Out of 13 crystals of three elements, we want the one with a maximum zone-centre phonon frequency without LO shift of 364.56 cm⁻¹, within 20.00 cm⁻¹. Calculations use PET-MAD-S 1.6 in UPET and treat one candidate at a time. From earlier calculations we have the following values of volume per atom for the candidates.

```
candidate	structure	volume per atom (Å³)
ZrTaSi2	Pmc2_1	16.2
Cr2MoO9	Cmmm	13.4
Si2GeSn	P-4m2	24.3
HfNF	P-1	13.5
GeSnN2	I-42d	14.4
ZrSiGe2	P3m1	25.3
AlGaTe3	C2/m	29.1
Ti4CN3	C2/m	9.7
Cd2AsCl	P3m1	29.4
CaCd3O4	Pm-3m	13.2
Ga2GeTe	I-42d	26.4
Ge2PbSe3	P-3m1	24.8
MgGeSe2	P3m1	26.4
```

Previous results for crystals of three elements indicate that the maximum zone-centre phonon frequency without LO shift is mostly lower when the volume per atom is larger. That helps us choose among the candidates.

Starting with GeSnN2, we find a maximum zone-centre phonon frequency without LO shift of 803.38 cm⁻¹. The value exceeds the target, so MgGeSe2, with a larger volume per atom of 26.4 Å³, comes next and gives 228.46 cm⁻¹. Drawing a straight line through the last two results, we expect the target at a volume per atom of roughly 23.6 Å³. We take Si2GeSn (24.3 Å³) and obtain 376.83 cm⁻¹. So this is the crystal we were looking for.